Calculations with LDA in GPAW 26.7.0 with local orbitals are made for one candidate at a time to find which of 12 crystals of four elements has an effective electron mass of 0.118 mₑ to within 0.010 mₑ. All structures were first relaxed with r2SCAN and then used as input. The minimum direct gap of each candidate is known from earlier calculations and is listed below.

| candidate | minimum direct gap (eV) |
|---|---|
| ZrTiSn2O6 (P4/mmm) | 1.5 |
| MgCd5SeS5 (Cm) | 1.0 |
| Zn2AlAgSe4 (I-42m) | 0.9 |
| Mg2SiGeO6 (Cc) | 3.5 |
| MgBeSi2As4 (I-4) | 1.2 |
| WSi2GeO8 (P3m1) | 2.5 |
| ZnCd5SeS5 (Cm) | 0.8 |
| BeCd5SeS5 (Cm) | 1.0 |
| MgBeGe2As4 (I-4) | 0.6 |
| Cd5HgSeS5 (Cm) | 0.4 |
| Ba2TlPCl2 (P-6m2) | 0.5 |
| Cd5SnSeS5 (Cm) | 1.5 |

Earlier results for crystals of four elements show that those with a larger minimum direct gap mostly have a larger effective electron mass. This guides the choice of candidates.

Zn2AlAgSe4 is calculated first and gives 0.093 mₑ. Too low. Moving to a larger minimum direct gap, MgCd5SeS5 (1.0 eV) is calculated and yields 0.119 mₑ. The value agrees with 0.118 mₑ within tolerance, which identifies this crystal as the one being searched for.